# Selection of a crystal with a chosen effective hole mass from crystals that contain chlorine

Among 10 crystals that contain chlorine, one is sought whose effective hole mass equals 1.65 mₑ to within 0.05 mₑ. Candidates are calculated one by one with LDA in CP2K 2026.2. The structures used here are those obtained by relaxation with PBEsol.

The table lists the band gap of each candidate, taken from earlier calculations.

| candidate | structure | band gap (eV) |
|---|---|---|
| Cs2AgSbCl6 | Fm-3m | 0.97 |
| CsMg2TlCl6 | P-6m2 | 4.23 |
| NaAgCl2 | P4/mmm | 0.92 |
| Cs4IClF2 | P4/mbm | 3.70 |
| CaH12Cl2O6 | P321 | 5.38 |
| Mg2Ge2N3Cl3 | R3 | 1.72 |
| Cs4MgAs2Cl12 | R-3m | 2.99 |
| Cs4NiAs2Cl12 | R-3m | 0.69 |
| Zn4Cd2Hg2P4BrCl3 | Fmm2 | 1.18 |
| MgTlCl3 | P6_3/mmc | 4.06 |

In earlier results for crystals that contain chlorine, the band gap and the effective hole mass mostly rise together: a larger band gap comes with a larger effective hole mass. The search uses this.

1. The first candidate is Cs4NiAs2Cl12. Its effective hole mass comes out as 1.26 mₑ.
2. A value below the target calls for a larger band gap. The choice is Mg2Ge2N3Cl3, whose band gap is 1.72 eV, and its result is 0.95 mₑ.
3. Contrary to the expected tendency, Mg2Ge2N3Cl3 lies further from the target than before. The band gap alone does not decide the outcome, and the search goes on. Since the value is too low, the search moves to a larger band gap. Cs4IClF2, with 3.70 eV, gives 1.01 mₑ.
4. The result falls short of the target. The next candidate should have a larger band gap, and CaH12Cl2O6, at 5.38 eV, is chosen. It yields 1.72 mₑ.
5. This is too high, so a crystal with a smaller band gap is next: CsMg2TlCl6, with 4.23 eV. It gives 1.63 mₑ.

This is the crystal sought. The search ends after five runs.